At which share of As replaced by P does the lattice parameter c of As (R-3m) come to 10.3833 Å, within 0.0200 Å? This is determined here by calculations with rev-vdW-DF2, carried out in VASP 6.6.1. Only the settings 0, 25, 50, 75 and 100 % were available for the runs.

The first run, at 0 %, gives 10.4255 Å. The opening run sat at one end of the available settings, and the value it produced was too high. The remaining candidates all lie on one side, so 25 % comes next. Its result is 10.3217 Å. Both neighbouring settings, 0 % and 25 %, miss the tolerance, although the target of 10.3833 Å lies between their results. The search therefore reports 0 % as the closest, with 10.4255 Å. Interpolating linearly between the two results gives an estimate of about 10 %.